We are looking for a crystal among 13 crystals of space group C2/m whose Young's modulus is 147.67 GPa to within 20.00 GPa. The Young's modulus is calculated for one candidate after another, using PET-OMAD-S in UPET 0.3.1.

For each candidate, the volume per atom is known from previous calculations. These values are collected here.

```
candidate   volume per atom (Å³)
Ti3CN2                       9.5
LiTa2AgTe6                  24.8
ZrHfTi2S8                   20.4
BaSrCd4As4                  25.9
Sc6As2S                     19.7
Ru3Sb4                      19.5
TiNbN2                       9.9
Pb2SeS                      27.0
TaNbGa6                     15.4
Ti6C5N                       9.8
ZrTiW2C4                    10.7
Al3Cu                       14.7
LaSc4InN6                   12.6
```

To choose among the candidates, we relied on a trend seen in earlier results for crystals of space group C2/m: a larger volume per atom mostly goes with a lower Young's modulus.

1. The first candidate is ZrTiW2C4, and its Young's modulus comes out as 440.96 GPa.
2. We need to bring the value down, so the next crystal should have a larger volume per atom. We pick LiTa2AgTe6 (24.8 Å³) and get 65.28 GPa.
3. Drawing a straight line through the last two results, we expect the target near a volume per atom of 21.7 Å³. The closest remaining candidate is ZrHfTi2S8 (20.4 Å³), which yields 71.52 GPa.
4. This is too low, so we next take a crystal with a smaller volume per atom: Ru3Sb4, whose volume per atom is 19.5 Å³. It gives 135.38 GPa.

This crystal fulfils the target of 147.67 GPa. It is the one we were looking for, found after four runs.